## Finding the biaxial strain in the (001) plane that gives Ni3Cu3Sn2 (Pm) a chosen volume per atom

The goal is to find the biaxial strain in the (001) plane that gives Ni3Cu3Sn2 (Pm) a volume per atom of 14.123 Å³, within 0.040 Å³. Calculations with PBE in GPAW are used for this. The calculations can only be done at -3, -1.5, 0, +1.5 and +3 %.

I started at 0 %. This gives 13.676 Å³. So far the result is too low. Since stretching a crystal usually gives it more volume, the next setting should be +3 %. The run with +3 % gives 14.113 Å³. This is within the tolerance. The search is complete.